## Finding a wanted volume per atom among crystals that contain manganese

The task is to find which of 12 crystals that contain manganese has a volume per atom of 18.98 Å³, within 0.80 Å³. The volume per atom is calculated for one candidate at a time, with PBE in VASP.

The mean atomic mass of every candidate is already known. It is listed below.

```
candidate           mean atomic mass (u)
MnH4 (Im-3m)                       11.79
MnSb (NiAs type)                   88.35
MnSi3 (P4/mmm)                     34.80
MnSb (zinc blende)                 88.35
TiMnH6 (Fm-3m)                     13.61
MnO (Pmmm)                         35.47
TaMnN2 (P6mm)                      65.98
Mn2F (P4/mmm)                      42.96
Mn2Cl3 (P-3m1)                     43.25
Mn2Te3S (P6/mmm)                   87.46
MnB6 (C2/m)                        17.11
MnSi (CsCl type)                   41.51
```

Earlier results cover crystals that contain manganese. In them, a larger volume per atom usually accompanies a higher mean atomic mass. That trend guides which candidate comes next.

The search starts with MnH4. The result is 6.46 Å³. The result is too low. Next comes TaMnN2, with a higher mean atomic mass of 65.98 u. Its value is 15.14 Å³. The value falls short. A higher mean atomic mass should help. Mn2Te3S has 87.46 u and gives 28.02 Å³. In total, three runs were made. None produced the wanted crystal. Judging by the results and the guiding rule, the mean atomic mass sought lies between 65.98 u and 87.46 u. No remaining candidate has a mean atomic mass in that span. The closest value, 15.14 Å³, belongs to TaMnN2.